To identify the strain along [100] under uniaxial stress giving a volume per atom of 27.16 Å³ (tolerance 0.02 Å³) for PbSe (Cmcm), we performed LDA calculations in SIESTA 5.4.2 at several settings. Runs are available at -1.2, 0, +1.2 and +2.4 % and at no other settings.

The initial setting of 0 % results in 27.29 Å³. The value obtained so far is too high. Since stretching a crystal usually gives it more volume, the next run was made at -1.2 %, which gives 27.17 Å³. This meets the target within the tolerance, and the search is therefore complete.